## Adjustment of the mean nearest-neighbour distance of NiAuSn2 (P-6m2) by biaxial strain in the (0001) plane

The following runs, performed with MACE-MPA-0 in MACE, seek the biaxial strain in the (0001) plane that brings the mean nearest-neighbour distance of NiAuSn2 (P-6m2) to 2.6471 Å, with a tolerance of 0.0004 Å. Calculations are available only at the following settings: -3.6, -2.4, -1.2 and 0 %.

The first run, at 0 %, gives 2.6459 Å.

At the extreme setting used first, the value was too low. This leaves only the settings on one side to be tried. The run at -1.2 % gives 2.6481 Å.

Between the neighbouring settings -1.2 % and 0 % the result passes the target of 2.6471 Å, but neither setting comes within the tolerance. The setting -1.2 % gives the closest value, 2.6481 Å. Interpolating linearly, the target would be reached at roughly -0.7 %.